Using MACE-MPA-0 calculations in MACE, one crystal at a time, we look among 11 crystals that contain zinc for a maximum zone-centre phonon frequency without LO shift of 641.32 cm⁻¹, within 30.00 cm⁻¹.

The table below gives the mean atomic mass of each candidate, which is known in advance.

<table>
<tr><th>candidate</th><th>structure</th><th>mean atomic mass (u)</th></tr>
<tr><td>CaZn2SbAs</td><td>P3m1</td><td>74</td></tr>
<tr><td>Zn3Pd3As2</td><td>Pmm2</td><td>83</td></tr>
<tr><td>Zn2SiGeN4</td><td>Pc</td><td>36</td></tr>
<tr><td>MnZn5Te4Se2</td><td>Cm</td><td>88</td></tr>
<tr><td>Hf2Zn</td><td>I4/mmm</td><td>141</td></tr>
<tr><td>Mg2Zn3CdO6</td><td>Cm</td><td>38</td></tr>
<tr><td>ZnTl2SiS4</td><td>C2/m</td><td>79</td></tr>
<tr><td>V3Zn8Ag</td><td>P4/mmm</td><td>65</td></tr>
<tr><td>Zn2GaAgO4</td><td>P2/m</td><td>47</td></tr>
<tr><td>Zn4TeO7</td><td>F-43m</td><td>42</td></tr>
<tr><td>SrNdTaZnO6</td><td>F-43m</td><td>57</td></tr>
</table>

For crystals that contain zinc, earlier results indicate that mean atomic mass and maximum zone-centre phonon frequency without LO shift mostly run against each other. A higher mean atomic mass tends to mean a smaller value of maximum zone-centre phonon frequency without LO shift, and we let this steer the search. We start with Zn3Pd3As2, for which the calculation gives 169.55 cm⁻¹. Since the result is too low, we choose Zn2SiGeN4, whose mean atomic mass of 36 u is lower. The calculation gives 839.38 cm⁻¹. If the last two results are joined by a straight line, the target falls at a mean atomic mass of about 50 u. The remaining candidate closest to this is Zn2GaAgO4, with 47 u, and we find 599.91 cm⁻¹. A linear estimate from the last two points places the target at a mean atomic mass of roughly 45 u. We therefore take Zn4TeO7 (42 u), the nearest of those left, and obtain 624.28 cm⁻¹. The result meets the condition, so this is the crystal sought, found after four runs.